At what pressure does the lattice parameter c of Sb (R-3m) come to 11.044 Å (within 0.020 Å)? To find out, we ran PBEsol calculations in ABINIT 10.8.3. Runs can only be done at the following settings: 0, 1.5, 3 and 4.5 GPa.

Our first run is at 3 GPa, with a result of 10.702 Å.

So far the result is too low. The physics helps here: pressure usually shortens the lattice parameters. Following that, we go to 0 GPa, which gives 11.052 Å.

This falls inside the tolerance, so the search is finished.

Interpolating between the runs, we would expect exactly 11.044 Å at about 0.07 GPa.